### Screening crystals that contain selenium for a target maximum zone-centre phonon frequency without LO shift

The question was which of 11 crystals that contain selenium had a maximum zone-centre phonon frequency without LO shift of 840.96 cm⁻¹, within 6.00 cm⁻¹. The maximum zone-centre phonon frequency without LO shift was calculated for one candidate at a time with revPBE+D3(BJ) in CP2K.

Below, the already known mean atomic mass is listed for every candidate.

| candidate | structure | mean atomic mass (u) |
|---|---|---|
| GaInSe2 | P-6m2 | 85.6 |
| Zn2Cd3SeS4 | R3m | 67.5 |
| Cd2HgTe2Se | I-4m2 | 126.6 |
| GaCuSe2 | I-42d | 72.8 |
| InSe | P6_3/mmc | 96.9 |
| As2Se3 | C2/m | 77.4 |
| Cd2TeSe | R3m | 107.8 |
| Zn2Hg2SeS3 | P3m1 | 88.4 |
| Cd5TeSe4 | I-4m2 | 100.6 |
| CaSeO4 | F-43m | 30.5 |
| Hg5TeSe4 | I-4m2 | 144.6 |

The search was guided by a trend seen earlier for crystals that contain selenium: where the mean atomic mass was higher, the maximum zone-centre phonon frequency without LO shift was mostly lower.

The calculation for Zn2Cd3SeS4, the starting candidate, gave 331.67 cm⁻¹. The result was too low, so a crystal with a lower mean atomic mass was taken next: CaSeO4, whose mean atomic mass is 30.5 u. It gave 841.20 cm⁻¹. With this result the crystal sought was found, and no further candidates were calculated.